## Finding the pressure that gives ScNbO4 (P-4m2) a chosen minimum direct gap

At what pressure does the minimum direct gap of ScNbO4 (P-4m2) reach 3.62 eV, within 0.01 eV? We answer this with calculations using HSE06 in VASP. Before these calculations, the structures were relaxed with a different method, PBEsol. Only the following settings are available for runs: 0, 3, 6 and 12 GPa.

We begin at 12 GPa and obtain 3.73 eV.

The result at the extreme setting exceeds the target, which leaves settings on a single side. Of these, 6 GPa is the next to run, and it returns 3.67 eV.

Drawing a straight line through the last two results, we expect the target near 1.0 GPa. We run at 0 GPa, the closest setting available, and obtain 3.59 eV.

A straight line through the last two runs reaches the target at about 2.3 GPa. The nearest available setting is 3 GPa, which gives 3.63 eV.

Since this is within the tolerance, the search is finished after four runs.